## VMnB2O6 (R-3): finding the biaxial strain in the (0001) plane that gives the wanted maximum atomic spin moment

I want to know at which biaxial strain in the (0001) plane the maximum atomic spin moment of VMnB2O6 (R-3) reaches 3.98 μB, within 0.01 μB. I answer this with HSE06 calculations in the unnamed plane-wave code. The crystal structures were relaxed beforehand with PBE, not with the method used here. The available runs cover -1.2, 0, +1.2 and +2.4 % and nothing in between.

The run at 0 % comes out at 4.04 μB.

The result lies above the target. I do not yet know which way to go, so I try +1.2 %, which gives 4.11 μB.

The linear estimate from the last two points is −1.0 %. I take −1.2 % as the nearest available setting. It gives 3.98 μB.

That is close enough, so no further runs were needed.